For CdCu2GeSe4 (I-42m), we searched for the biaxial strain in the (001) plane that brings the volume per atom to 23.09 Å³, allowing a deviation of 0.03 Å³, using PBEsol as implemented in CP2K. Runs are available at -2, -1, 0, +1 and +2 % and at no other settings.

The first run, at +2 %, gives 23.51 Å³. The value so far is too high. Since stretching a crystal usually gives it more volume, the next run moved to +1 %, which gave 23.38 Å³. A straight line through the last two runs reaches the target at about −1.2 %. The nearest available setting is −1 %, which gives 23.08 Å³. This is within the tolerance of the target value, so the search ends here after three runs.